Searching among crystals of space group P1 for a target band gap

To find a crystal with a band gap of 1.02 eV, within 0.10 eV, among 13 crystals of space group P1, the candidates are calculated successively with r2SCAN in VASP 6.6.1. Previous calculations supply the following values of the formation energy for the candidates.

```
candidate,formation energy (eV/atom)
Mg3ZnSi2Ge2N8,-1.00
Rb8SiGeO8,-1.98
Be4Se3S5,-0.48
Ta3VO10,-2.93
Zr2Zn4SiGeN8,-0.87
Al4Cu4TeSe3S4,-0.81
Na3AgGe2S6,-0.81
Mg3ZnSi2Ge2O12,-2.58
Al3InP2O10,-2.73
Sr4Ca2Li3Pt3,-0.53
Al3Ga2InAs6,-0.52
ZnCuAgSnSe4,-0.45
AlGa7In4As6P6,-0.41
```

Earlier results for crystals of space group P1 show that those with a higher formation energy mostly have a smaller band gap, and this guides the choice of candidates.

1. The first calculation, for Al3Ga2InAs6, gives a band gap of 1.52 eV.
2. Being too high, this value points to a crystal with a higher formation energy. AlGa7In4As6P6, with -0.41 eV/atom, is calculated next and gives 0.75 eV.
3. The result lies below the target. A candidate with a lower formation energy is therefore selected, namely Be4Se3S5, at -0.48 eV/atom, and its calculation yields 1.00 eV.

This crystal is therefore the one sought, and the search ends.